We look among 14 crystals of space group Aem2 for one whose longitudinal speed of sound is 4.376 km/s, to within 0.080 km/s. Each candidate is calculated separately with MACE-MPA-0 in MACE 0.3.16. Known volumes per atom of the candidates, from earlier calculations:

| candidate | volume per atom (Å³) |
|---|---|
| TiZnCu2Te4 | 28.5 |
| AlInAg2Se4 | 27.4 |
| Mg2ZnHgTe3Se | 32.2 |
| La2TeSO2 | 21.5 |
| ZnAg2SnS4 | 23.7 |
| Zn2GaAgS4 | 21.3 |
| ZnCdSn2Sb4 | 34.2 |
| CaCu2GeTe4 | 29.6 |
| ZnCu2GeTe4 | 28.4 |
| AlGa | 19.8 |
| CsErSe3S | 28.8 |
| Mg2SiSnN4 | 12.6 |
| In2CdTe2Se2 | 34.0 |
| ZnCu2PbTe4 | 30.8 |

Earlier results for crystals of space group Aem2 show that those with a larger volume per atom mostly have a lower longitudinal speed of sound. That guides the choice here.

Starting with Mg2SiSnN4, we get a longitudinal speed of sound of 7.349 km/s. Above target. Next is AlInAg2Se4, with a larger volume per atom of 27.4 Å³. Result: 3.376 km/s. A straight line through the last two results puts the target at a volume per atom of about 23.7 Å³. Of the candidates left, ZnAg2SnS4 comes nearest, at 23.7 Å³, and gives 3.876 km/s. A linear estimate puts the required volume per atom at about 20.0 Å³. Among the remaining crystals AlGa, at 19.8 Å³, is nearest. Its result is 4.399 km/s. That settles it. This crystal is the one looked for.